# Crystals of space group Cm: screening by maximum zone-centre phonon frequency without LO shift

This entry searches 8 crystals of space group Cm for a maximum zone-centre phonon frequency without LO shift of 405 cm⁻¹ within 20 cm⁻¹. Each candidate is calculated in turn with CHGNet 0.3.0 in the chgnet package.

The mean atomic mass is already known for each candidate:

```
candidate  mean atomic mass (u)
W3MoO12                   52.47
Ta3VN4O4                  59.48
Ta3SbN4O4                 65.39
Hf2TiMoO8                 52.40
MgCdCo4O6                 39.04
MgCdCu4O6                 40.57
Hf2TiNbO8                 52.15
CdCo2O3                   46.38
```

In earlier results for crystals of space group Cm, those whose mean atomic mass is higher mostly have a higher maximum zone-centre phonon frequency without LO shift. The selection follows this rule, restricted to crystals of space group Cm. The search begins with Hf2TiMoO8, whose maximum zone-centre phonon frequency without LO shift comes out at 780 cm⁻¹. Too high: the search moves to a lower mean atomic mass, choosing MgCdCo4O6 (39.04 u). The result is 413 cm⁻¹. This crystal is the one that was looked for. No further candidates are checked.